### Search for the biaxial strain in the (100) plane that gives V2H (C222) the wanted volume per atom

The aim is to find the biaxial strain in the (100) plane at which V2H (C222) has a volume per atom of 9.663 Å³ (within 0.010 Å³), using PET-MAD-S 1.6 calculations carried out with UPET 0.3.1. Only the settings -2.4, -1.6, -0.8 and 0 % were accessible in the calculations.

The search begins at 0 %, where the result is 9.729 Å³.
So far the result is too high, and stretching a crystal usually gives it more volume. The search therefore moves to -1.6 %, where the value is 9.583 Å³.
A linear estimate from the last two points puts the target near -0.72 %, so the next run is at -0.8 %, the closest available setting. It yields 9.666 Å³.
The result meets the target of 9.663 Å³ within the tolerance, which ends the search.